Search over share of Ba replaced by Pb for a set volume per atom in BaCuTe2 (P4/nmm)

Target: a volume per atom of 31.40 Å³ for BaCuTe2 (P4/nmm), within 0.08 Å³. The setting varied is share of Ba replaced by Pb, and each run uses MACE-MPA-0 in MACE. The choice of setting is confined to 0, 25, 50, 75 and 100 %.

The first run, at 75 %, gives 30.75 Å³. The value is too low. With only one run the direction is unknown, so a second run follows at 50 %, giving 31.06 Å³. Drawing a straight line through the last two results gives about 23 %, so the next run is at 25 %, the nearest setting. It gives 31.41 Å³. This is within the tolerance, so the search ends.